For Ga5As2P3 (R3m), we look for the share of P replaced by N that gives a volume per atom of 22.14 Å³, to within 0.30 Å³. Each run is a PBE calculation in VASP. Only the settings 0, 33.3, 66.7, 83.3 and 100 % are open to calculation, and no values in between can be tried.

The first run, at 100 %, gives 16.10 Å³. An extreme setting was used first, and it produced a value below what we want. The search can only go one way from there. The next run, with 83.3 %, gives 17.09 Å³. Right direction, not far enough. At 66.7 %, one step further, the result is 18.19 Å³. A straight line through the last two runs reaches the target at about 7 %. The nearest setting available is 0 %, which gives 22.00 Å³. This result lies within the tolerance, which completes the search.